The task is to find the biaxial strain in the (0001) plane at which the maximum zone-centre phonon frequency without LO shift of ZrSe2 (CdI2 type) reaches 238.35 cm⁻¹, within 0.90 cm⁻¹. This is answered by calculations with LDA in Quantum ESPRESSO. Calculations can be carried out only at the following settings: -1, 0, +1 and +2 %.

Starting at 0 %, the calculation gives 251.05 cm⁻¹.
The value is too high, and with only one run the direction is undetermined. The second run, at -1 %, gives 256.14 cm⁻¹.
Drawing a straight line through the last two points puts the target near +2.5 %. The next run is therefore made at +2 %, the nearest available setting, and gives 238.87 cm⁻¹.
This is within the tolerance, and the search ends here.